For KLaSn2O6 (P4/mmm), which share of Sn replaced by Zr gives a mean nearest-neighbour distance of 2.221 Å, within 0.002 Å? We answer this with calculations in the unnamed plane-wave code, using r2SCAN+D3(BJ)-ATM. Only the settings 0, 25, 50, 75 and 100 % are available for calculation.

Starting at 0 %, we obtain 2.179 Å. With the first run already at an end of the range and its value too low, there was just one direction left to go. Moving that way to 50 % gave 2.192 Å. That was a move in the right direction, though not a large enough one. Going further, to 75 %, gives 2.202 Å. The direction was right, but the step fell short, so we continue to 100 %. The result is 2.221 Å. This is within the tolerance of the target, and the search is complete.